Which of 15 crystals of four elements has a maximum zone-centre phonon frequency without LO shift of 856 cm⁻¹, within 20 cm⁻¹? To answer this, MACE-MPA-0 calculations in MACE were run for one candidate at a time. The table below records the mean nearest-neighbour distance of each candidate, taken from earlier calculations.

| candidate | structure | mean nearest-neighbour distance (Å) |
|---|---|---|
| Ca2LaNbO6 | Pmm2 | 2.0627 |
| CrFe2Co2Ni7 | P-4m2 | 2.4969 |
| Fe2Ni5Pd4Pt | Pm | 2.5686 |
| ZrZn4Sb2P2 | P4/mmm | 2.5464 |
| In2W2PC | Amm2 | 2.4251 |
| TaAlCuAg | F-43m | 2.7168 |
| TaCd2BiO6 | R-3 | 2.0906 |
| NaLaSO | P4/nmm | 2.5584 |
| LaYAl2O6 | Fm-3m | 2.0407 |
| SrZr2PbO6 | Cm | 2.1435 |
| LuYSi2O7 | C2 | 1.7507 |
| FeCoNiPd | Pmmm | 2.5841 |
| Ce2CdPt2Pb | Cm | 2.8515 |
| LaTi2NbO7 | Cmcm | 1.9759 |
| ZrSiGe2O6 | Amm2 | 1.8369 |

The search drew on earlier results for crystals of four elements, in which a larger mean nearest-neighbour distance mostly coincided with a lower maximum zone-centre phonon frequency without LO shift.

For NaLaSO, the first candidate, the result was 484 cm⁻¹.

Since the value fell short of the target, TaCd2BiO6 was chosen for its smaller mean nearest-neighbour distance of 2.0906 Å. Its result was 698 cm⁻¹.

Below target, so the search moved to a smaller mean nearest-neighbour distance: ZrSiGe2O6 (1.8369 Å) gave 847 cm⁻¹.

It matched 856 cm⁻¹ within the tolerance, which identified it as the crystal looked for. The search took three runs.